We look for a crystal with a Grüneisen parameter of 1.493, within 0.020, among 11 crystals of space group I4mm. Candidates are calculated one at a time with PBEsol, using VASP. The table below lists the Debye temperature of every candidate, taken from earlier calculations.

| candidate | elastic Debye temperature (K) |
|---|---|
| K4Li4Te3S | 227.72 |
| Sr4H4BrCl3 | 310.21 |
| Ti2NbCN2 | 858.38 |
| CaIrSi3 | 356.65 |
| Sr4H4Br3Cl | 279.70 |
| ZrHf2C2N | 605.76 |
| KNa3Mg4Sb4 | 226.59 |
| Hf2NbC2N | 600.69 |
| K4Mg4Sb3P | 243.55 |
| TiAlCu | 485.54 |
| K4Mg4SbP3 | 305.58 |

For crystals of space group I4mm, earlier results indicate that the Grüneisen parameter is mostly larger where the Debye temperature is higher. The choice of candidates follows this trend.

We start with Ti2NbCN2, which gives 1.745. The result is above the target. We therefore move to a crystal with a lower Debye temperature, namely ZrHf2C2N (605.76 K), which gives 1.643. From the last two results, a straight line reaches the target at a Debye temperature of roughly 234.26 K. The remaining candidate closest to this is K4Li4Te3S, at 227.72 K, and it gives 1.381. A linear estimate from the last two results places the target near a Debye temperature of 389.32 K. The closest remaining candidate is CaIrSi3 (356.65 K), which gives 1.504. This is the crystal the search was looking for.